Which biaxial strain in the (001) plane gives Sb4Se3S3 (P2_1/m) the required density

We search for the biaxial strain in the (001) plane that brings the density of Sb4Se3S3 (P2_1/m) to 5.277 g/cm³ within 0.005 g/cm³, using r2SCAN+D3(BJ) in VASP 6.6.1. The available runs cover -1, -0.5, 0, +0.5 and +1 % and no settings in between.

The first run, at 0 %, gives 5.221 g/cm³.

The current result is too low, and stretching a crystal usually lowers its density. The search therefore tries −1 % next and obtains 5.276 g/cm³.

That result meets the tolerance, and the search ends after two runs.